Adjusting biaxial strain in the (001) plane to reach a set mean nearest-neighbour distance for CuWO4 (P-1)

Task: find the biaxial strain in the (001) plane at which the mean nearest-neighbour distance of CuWO4 (P-1) reaches 1.888 Å, within 0.001 Å. Calculations use PET-OMat-S in UPET 0.3.1. Calculations are restricted to the settings -1.2, 0, +1.2 and +2.4 %.

The first run, at 0 %, gives 1.891 Å. The result so far is too high, and stretching a crystal usually moves its atoms apart. On that basis the search continues with −1.2 %, which returns 1.887 Å.

That meets the target of 1.888 Å within the set tolerance, so no further runs are needed. From the runs, the setting for exactly 1.888 Å is estimated by interpolation at about −0.90 %.